This search goes through 8 crystals that contain oxygen for an effective electron mass of 0.25 mₑ, within 0.02 mₑ. LDA calculations in SIESTA treat one candidate at a time. All geometries come from an earlier relaxation with PBEsol.

Earlier calculations give the minimum direct gap of each candidate:

```json
[
  {"candidate": "TiCO4 (P6_3mc)", "minimum direct gap (eV)": 3.51},
  {"candidate": "NaTlO (P6_3mc)", "minimum direct gap (eV)": 1.50},
  {"candidate": "Sr2ScVO6 (I4/m)", "minimum direct gap (eV)": 1.42},
  {"candidate": "TaAgO3 (cubic perovskite)", "minimum direct gap (eV)": 2.06},
  {"candidate": "K2TaNbO6 (Amm2)", "minimum direct gap (eV)": 2.08},
  {"candidate": "SiGeSn2O8 (I-4)", "minimum direct gap (eV)": 1.41},
  {"candidate": "Ca2ZrHfO6 (P4/mmm)", "minimum direct gap (eV)": 3.62},
  {"candidate": "Sr2NbBiO6 (I4/m)", "minimum direct gap (eV)": 2.13}
]
```

In earlier results for crystals that contain oxygen, minimum direct gap and effective electron mass mostly rise together. A candidate with a larger minimum direct gap is therefore expected to have a larger effective electron mass.

1. For K2TaNbO6, the first candidate, the effective electron mass comes out as 0.43 mₑ.
2. The last result is too high. A smaller minimum direct gap points to TaAgO3 (2.06 eV), which gives 0.33 mₑ.
3. The result exceeds the target, so a crystal with a smaller minimum direct gap follows. NaTlO, with 1.50 eV, gives 0.25 mₑ.

A match. Search finished after three runs.